We search 13 crystals that contain boron for a Drude plasma energy of 3.81 eV, allowing a deviation of 0.10 eV. The calculations, one candidate at a time, use PBE in VASP.

For every candidate the volume per atom is known from earlier calculations, and the table below summarises these values.

```
candidate          volume per atom (Å³)
AlB2 (P6/mmm)                     8.586
LuRh3B (Pm-3m)                   14.546
Sc3TlB (Pm-3m)                   20.645
YB2 (P6/mmm)                     12.084
BaGa2B2 (I4/mmm)                 17.547
LaRh2B2C (I4/mmm)                13.078
MgTiB4 (Immm)                     9.023
ScB2 (P6/mmm)                    10.068
HfTiB2 (R-3m)                    12.875
LuB2 (P6/mmm)                    11.208
MgHfB4 (Immm)                     9.833
ZrB (rock salt)                  14.753
MoB (Cmcm)                       10.412
```

For crystals that contain boron, earlier results suggest that a larger volume per atom mostly goes with a lower Drude plasma energy. This trend helps us decide which candidate to try next. The calculation for MoB, our first candidate, yields 6.67 eV. Because the value is above the target, we look for a larger volume per atom and take BaGa2B2 (17.547 Å³). Its result is 4.41 eV. A straight line through the last two results puts the target at a volume per atom of about 19.441 Å³. Of the candidates left, Sc3TlB is closest, at 20.645 Å³. It gives 2.63 eV. After three runs, the search ends without a match. Judging by the results so far and the rule that guided the search, the crystal we want should have a volume per atom between 17.547 Å³ and 20.645 Å³, yet none of the untried candidates falls in that range. The closest result was that of BaGa2B2, at 4.41 eV.